For YAs (rock salt), the share of As replaced by Bi is sought at which the volume per atom comes to 28.59 Å³, within 0.30 Å³. Each run is a calculation with PBEsol in GPAW 26.7.0. The set of settings at which calculations were possible is limited to 0, 25, 50, 75 and 100 %.

Calculated at 25 %, the value is 25.40 Å³. The result falls short of the target, but one run alone does not show which way to move. A second run at 50 % gives 27.07 Å³.

Drawing a straight line through the two most recent results suggests about 73 %. The run is therefore made at 75 %, the nearest available setting, and yields 28.68 Å³. The search is thus complete after three runs: 75 % gives 28.68 Å³, which is within the tolerance.